Which of 9 crystals with the cubic Laves structure has a bulk modulus of 38.3 GPa, within 8.0 GPa? We calculate the bulk modulus for one candidate at a time with PBEsol in the unnamed plane-wave code.

The table below lists the mean nearest-neighbour distance of each candidate from earlier calculations.

| candidate | mean nearest-neighbour distance (Å) |
|---|---|
| TaCo2 | 2.484 |
| ScIr2 | 2.738 |
| LaMg2 | 3.246 |
| ThRh2 | 2.823 |
| RbBi2 | 3.564 |
| ThCo2 | 2.660 |
| HfW2 | 2.820 |
| V2Mo | 2.591 |
| ThIr2 | 2.848 |

Earlier results for crystals with the cubic Laves structure show that those with a larger mean nearest-neighbour distance mostly have a lower bulk modulus. This guides the choice of the next candidate.

1. The search begins with ThRh2, which gives 183.6 GPa.
2. The result exceeds the target. We pick a crystal with a larger mean nearest-neighbour distance, RbBi2 at 3.564 Å, and obtain 32.2 GPa.

This crystal is the one that was looked for, and the search ends.